Finding the biaxial strain in the (0001) plane that gives TiZnO3 (R-3) a chosen minimum optical phonon frequency

The biaxial strain in the (0001) plane is varied until the minimum optical phonon frequency of TiZnO3 (R-3) comes to 142.5 cm⁻¹, within 0.7 cm⁻¹. The runs use r2SCAN in the unnamed plane-wave code. Only -1.2, 0, +1.2 and +2.4 % are possible as settings for the runs.

At 0 %, the first value is 138.0 cm⁻¹. That is too low. One run does not show which way to go, so a second run is made at -1.2 %. It gives 142.4 cm⁻¹. This result is close enough to the target, so no further run is needed.